# Crystals that contain zirconium: search by maximum zone-centre phonon frequency without LO shift

Which of the 11 crystals that contain zirconium has a maximum zone-centre phonon frequency without LO shift of 508.1 cm⁻¹, to within 30.0 cm⁻¹? Calculations with MACE-MPA-0 in MACE answer this, taking one candidate at a time. Known mean atomic mass of the candidates:

| candidate | structure | mean atomic mass (u) |
|---|---|---|
| ZrW2 | cubic Laves | 152.97 |
| Zr3Hf2O10 | I4/mmm | 52.71 |
| Mg2ZrHfO6 | Fm-3m | 41.43 |
| ZrHf2VN4 | Pmm2 | 69.40 |
| ZrHfSn2O6 | R3m | 60.31 |
| ZrHfGe2O8 | I-4m2 | 45.25 |
| ZrSi2GeO8 | Cmm2 | 29.00 |
| ZrCrCu6 | Pmm2 | 65.56 |
| Mg3Zr2O7 | I4/mmm | 30.61 |
| Zr2NbCN2 | I4mm | 52.56 |
| Zr2HfSnSe8 | I-4 | 92.62 |

The choice is guided by earlier results for crystals that contain zirconium, in which a higher mean atomic mass was mostly accompanied by a lower maximum zone-centre phonon frequency without LO shift.

Calculation begins with ZrHfSn2O6, which gives 734.8 cm⁻¹. Too high. Next: Zr2HfSnSe8, with a higher mean atomic mass (92.62 u). Result: 201.6 cm⁻¹. From a straight line through the two latest results, the mean atomic mass sought is about 74.05 u, so ZrHf2VN4, whose mean atomic mass of 69.40 u is nearest among those remaining, is calculated next. It gives 532.8 cm⁻¹. This is the crystal sought. The search is complete after three runs.